This search finds the share of Mg replaced by Zn that gives Mg2SiGeO6 (Cc) a lattice parameter a of 9.83 Å, within 0.02 Å. Each run is a MACE-MPA-0+D3(BJ) calculation in MACE 0.3.16. Only the settings 0, 25, 50 and 75 % can be computed.

The first run, at 25 %, gives 9.59 Å.
This is too low, and a single run does not show which way to go. A second run at 75 % gives 9.89 Å.
The target sits between the runs at 25 % and 75 %. The run at 50 % in between gives 9.83 Å.
The result lies close enough to 9.83 Å, within the tolerance, and the search is complete.